The volume per atom of Sc3InN4 (P-43m) is to be brought to 14.48 Å³, within 0.02 Å³, by adjusting the biaxial strain in the (111) plane. All runs use PET-OMat-S+D3(BJ) in UPET. Results can be obtained at -1, -0.5, 0, +0.5 and +1 %. Intermediate or additional settings are not available.

The first run, at 0 %, gives 14.65 Å³.

At this stage the result is too high. It is known that stretching a crystal usually gives it more volume. The search therefore moves to −0.5 %, where the value is 14.57 Å³.

On a linear estimate from the last two runs, about −1.06 % is required. The run at −1 %, closest to this, gives 14.48 Å³.

With this result inside the tolerance, the search stops.